**Finding a crystal with a set volume per atom among crystals with the zinc-blende structure**

Which of 12 crystals with the zinc-blende structure has a volume per atom of 22.31 Å³, to within 0.70 Å³? We calculate the volume per atom with r2SCAN in VASP 6.6.1, one candidate at a time. We start from the mean atomic mass of the candidates, known in advance and given in the following table.

```
candidate  mean atomic mass (u)
TiH                        24.4
SbP                        76.4
BeTe                       68.3
AgCl                       71.7
FeSi                       42.0
BN                         12.4
TiSe                       63.4
BP                         20.9
TlB                       107.6
TiSi                       38.0
CuSb                       92.7
BAs                        42.9
```

Among crystals with the zinc-blende structure, a higher mean atomic mass has mostly gone together with a larger volume per atom in earlier results, and this guides our choice.

1. First we calculate CuSb and find 24.39 Å³.
2. The value lies above the target. Moving to a lower mean atomic mass, we calculate SbP, whose mean atomic mass is 76.4 u, and get 31.30 Å³.
3. Here the rule of thumb fails: the result for SbP moved away from the target. The mean atomic mass alone does not fix the outcome, and we keep searching. Since we are above the target, we choose a crystal with a lower mean atomic mass. FeSi, at 42.0 u, gives 18.88 Å³.
4. The last two results, joined by a straight line, reach the target at a mean atomic mass of roughly 51.5 u. BAs, with 42.9 u, is the nearest candidate left, and its result is 13.71 Å³.
5. For BAs, the result went the wrong way despite the rule of thumb. Clearly the mean atomic mass does not decide everything, and the search goes on. We fall short of the target, so the next candidate is BeTe, with a higher mean atomic mass of 68.3 u. Its result is 22.74 Å³.

This value is within the tolerance, so this crystal is the one we wanted.